## Finding the biaxial strain in the (001) plane that gives NaPF6 (Fm-3m) a chosen volume per atom

For NaPF6 (Fm-3m), a volume per atom of 14.7 Å³ is targeted, with a tolerance of 0.1 Å³. The biaxial strain in the (001) plane is varied, and each setting is calculated with vdW-DF-C09 in SIESTA. Each calculation must use one of the settings 0, +1.5, +3 and +4.5 %. Settings outside this list are not available.

A first calculation is made at 0 %. It yields 14.3 Å³.
It is known that stretching a crystal usually gives it more volume. With the current value too low, this fixes the side on which the next setting lies. The run at +3 % gave 15.1 Å³.
A linear estimate puts the target at roughly +1.5 %. The nearest setting, +1.5 %, gives 14.7 Å³.
The target was 14.7 Å³, and this result lies within the tolerance. The search therefore ends.